Among 10 crystals of space group I4/m, we look for one with a formation energy of -2.68 eV/atom, to within 0.07 eV/atom. Candidates are calculated one after another with r2SCAN in the unnamed plane-wave code.

Previous calculations supply the mean nearest-neighbour distance for all candidates. They are collected in the following table.

```
candidate  mean nearest-neighbour distance (Å)
Y4ScAs5                                   2.84
Hf5Se4                                    2.75
Ca2ZnWO6                                  2.02
Ti5Se4                                    2.60
Zr5Se4                                    2.77
Ca2TiRuO6                                 2.04
Sc4InN5                                   2.21
Ca2ZrSnO6                                 2.13
Sr2CaRuO6                                 2.08
V5S4                                      2.34
```

Among crystals of space group I4/m, a larger mean nearest-neighbour distance mostly goes with a higher formation energy, as earlier results show. The search uses this to pick candidates.

For the first candidate, Y4ScAs5, the result is -1.78 eV/atom. Too high, so we move to a smaller mean nearest-neighbour distance. For V5S4, with 2.34 Å, the result is -1.06 eV/atom. The step to V5S4 went the wrong way, contrary to the rule of thumb. The mean nearest-neighbour distance is only part of the picture. Since the result exceeds the target, I choose Ca2ZnWO6, with a smaller mean nearest-neighbour distance of 2.02 Å. It yields -2.67 eV/atom. The match is within the tolerance, so the search over crystals is complete.